Our aim was to tune the biaxial strain in the (0001) plane until the mean nearest-neighbour distance of Cr2AlC (P6_3/mmc) came within 0.0006 Å of 2.1119 Å. All runs were done in VASP with PBEsol. The calculations could be done at -2.25, -1.5, -0.75 and 0 % only.

The first run, at 0 %, gives 2.1165 Å. Our current value is too high. From physics we expect that stretching a crystal usually moves its atoms apart. Following that, we chose -0.75 %, and it gave 2.1119 Å. We stopped here, since this result is within the tolerance. In total the search took two runs.